## Screening films with (100) faces that contain oxygen by electron affinity

Our target is an electron affinity of 2.084 eV, with a tolerance of 0.200 eV, somewhere among 9 films with (100) faces that contain oxygen. We calculate the candidates one by one with optB88-vdW in SIESTA 5.4.2. We did not relax the structures with the same method: that step was done with PBEsol. Earlier calculations have already provided the band gap of these candidates. They are listed here.

\begin{tabular}{lrrr}
\hline
candidate & crystal structure & film & band gap (eV) \\
\hline
Hf2N2O(100) & C2/m & 17.8 Å & 1.928 \\
BaZnSO(100) & Cmcm & 9.8 Å & 2.257 \\
HfGeO4(100) & Cmmm & 9.8 Å & 0.616 \\
GeSnO4(100) & P-42\_1m & 6.9 Å & 1.716 \\
SrZrO3(100) & Pnma & 11.6 Å & 3.585 \\
ZrO2(100) & Pca2\_1 & 13.1 Å & 3.517 \\
LaNbSi2O8(100) & I-4m2 & 10.3 Å & 2.429 \\
Sr2ZrHfO6(100) & I4/m & 11.5 Å & 3.854 \\
Ga2O3(100) & C2/m & 17.9 Å & 2.160 \\
\hline
\end{tabular}

Among films with (100) faces that contain oxygen, a larger band gap has mostly gone with a smaller electron affinity in earlier results, and the search uses this to choose the next candidate.

The first candidate is LaNbSi2O8(100), and its electron affinity comes out as 4.630 eV.

That is too high, so the next candidate has a larger band gap: Sr2ZrHfO6(100), with 3.854 eV. It gives 2.121 eV.

This crystal therefore meets the target of 2.084 eV, and the search is complete after two runs.